For ZrRu3C (Pm-3m), the mean nearest-neighbour distance is to be brought to 2.2221 Å within 0.0004 Å by choosing the shear strain between [001] and [110]. Runs use optB88-vdW in CP2K 2026.2. Runs are possible only at 0, +1.5, +3 and +4.5 %.

A first run is made at 0 %. It gives 2.2250 Å.

Since the first run sat at the edge of the available settings and its value was too high, the remaining settings all lie on one side. Of these, +1.5 % is tried next and gives 2.2220 Å. That meets the target of 2.2221 Å within the tolerance, so no further runs are needed.